For HfTi4N5 (Immm), the lattice parameter a depends on the pressure. Runs with PBE in Quantum ESPRESSO are used to find where it equals 3.0241 Å, within 0.0010 Å. Calculations can be run only at the settings 0, 2, 4 and 8 GPa.

The first run, at 0 GPa, gives 3.0535 Å. At this stage the value is too high. Because pressure usually shortens the lattice parameters, the search moves to 2 GPa. The result is 3.0458 Å. The last two runs define a straight line. It meets the target at roughly 7.6 GPa, so the next run is at 8 GPa. The value is 3.0241 Å. The result falls within the tolerance around the target. The search is complete after three runs.